We look for a formation energy of −0.8293 eV/atom, within 0.0700 eV/atom, among 11 crystals that contain cadmium. Each candidate gets its own MACE-MPA-0+D3(BJ) calculation in MACE. The following table gives the mean atomic mass, known in advance, for all candidates:

```
candidate           mean atomic mass (u)
CdTe (zinc blende)                120.00
ZnCdSn2O4 (Imm2)                   59.90
CdGeI4 (Pm)                       115.44
HfCdO3 (R32)                       67.78
Cd2TeSe (R3m)                     107.85
CdHgS2 (F-43m)                     94.28
CsCdP3O6 (R3)                      39.48
MgZnCd2Se4 (Pc)                    78.80
MgCd3Se2S2 (Cmm2)                  72.95
AlCd2CuTe4 (I-42m)                103.22
AlInCdO4 (R3m)                     45.46
```

For crystals that contain cadmium, mean atomic mass and formation energy mostly rise together in earlier results. A higher mean atomic mass thus points to a higher formation energy. This rule is limited to crystals that contain cadmium.

First comes CsCdP3O6. The calculated formation energy is −1.8640 eV/atom.

The value falls short. A higher mean atomic mass should help, so MgCd3Se2S2 (72.95 u) is next. It gives −0.8070 eV/atom.

The result matches the target within the tolerance. The search ends with this crystal after two runs.